Using rev-vdW-DF2 in VASP 6.6.1, we look for the pressure that brings the band gap of CaTe (rock salt) to 1.447 eV, within 0.007 eV. The runs can only be made at the following settings: 0, 0.5, 1 and 1.5 GPa.

As a starting point, we take 0 GPa. The result is 1.467 eV.

The first run used a setting at one end of the range, and its value came out too high. Only settings on one side remain, so the next run uses 1 GPa. It gives 1.398 eV.

The last two runs define a straight line, which crosses the target at about 0.29 GPa. At 0.5 GPa, the nearest available setting, the result is 1.432 eV.

No available setting meets the tolerance. The neighbouring settings 0 GPa and 0.5 GPa give results on either side of 1.447 eV, and of these 0.5 GPa comes closest with 1.432 eV. Interpolating linearly between them, the target would be reached at about 0.29 GPa.